One candidate at a time, the bulk modulus of 15 crystals of space group P4/mmm that contain nitrogen is calculated with PBEsol in the unnamed code until one comes to 295.4 GPa within 9.0 GPa. For each candidate, the mean nearest-neighbour distance from earlier calculations is as follows.

| candidate | mean nearest-neighbour distance (Å) |
|---|---|
| Sc2InN3 | 2.234 |
| Li5ZrAs2N | 2.240 |
| ZrInN2 | 2.299 |
| ZrNbV2N4 | 2.118 |
| ZrSiN2 | 2.223 |
| HfCrCN | 2.166 |
| Sc3AlN4 | 2.118 |
| HfTiN2 | 2.183 |
| VCrCN | 2.025 |
| Sr6GeSN2 | 2.717 |
| Zr2HfTiN4 | 2.236 |
| Sc3GaN4 | 2.167 |
| HfV3N4 | 2.016 |
| ZrTi2VN4 | 2.051 |
| Ti3NbN4 | 2.095 |

In crystals of space group P4/mmm that contain nitrogen, as earlier results show, a lower bulk modulus mostly accompanies a larger mean nearest-neighbour distance. The search uses this as a guide.

1. The first candidate is Sc3GaN4, with a bulk modulus of 211.6 GPa.
2. The last result is too low, so a crystal with a smaller mean nearest-neighbour distance comes next: HfV3N4, at 2.016 Å. It gives 295.7 GPa.

This crystal is the one sought, and the search ends.